For GaN (wurtzite), the pressure is sought at which its minimum direct gap comes to 4.0 eV, within 0.1 eV, by means of GLLB-SC calculations performed with GPAW. The crystal structures used in these calculations had previously been relaxed with PBEsol. Calculations are available only at 0, 4, 8 and 16 GPa, so the answer can be given only in terms of these settings.

A first calculation at 4 GPa gives a value of 3.4 eV.

This value is below the target, and to find out which way to proceed a second run is made at 16 GPa, which gives 3.9 eV.

With this value inside the tolerance, the search is complete, having taken two runs in total.